Determination of the share of B replaced by Ga that gives BN (P-6m2) the required band gap

This section describes a search for the share of B replaced by Ga that brings the band gap of BN (P-6m2) to 3.407 eV, within 0.200 eV. All runs use DD-r2SCANH in VASP 6.6.1. Prior to these calculations, all structures were relaxed with r2SCAN+rVV10. The set of admissible settings is restricted to 0, 33.3, 66.7, 83.3 and 100 %.

The search begins at 33.3 %, where the result is 5.268 eV. The value exceeds the target, but one run alone does not indicate the direction of change. A second calculation at 0 % gives 6.657 eV. On a linear estimate from the last two runs, the target lies near 78 %. The closest setting available is 83.3 %, and the result there is 3.487 eV. This is sufficiently close to 3.407 eV, and the search concludes at this point.